For Si3Ge3As2P4 (single layer), the biaxial strain in its plane is varied until the band gap is within 0.010 eV of 1.351 eV. The runs use PBEsol in VASP 6.6.1. Results can be obtained for 0, +1, +2 and +4 %, and for no setting in between or beyond.

The search begins at 0 %, which gives 1.547 eV. The first run used the setting at one end of the range. Its value was too high. Only settings on one side are left, so +2 % is next. It gives 1.516 eV. The previous step did not go far enough, so +4 % is tried next, with the result 1.356 eV. This run is within the tolerance. No further settings are tried.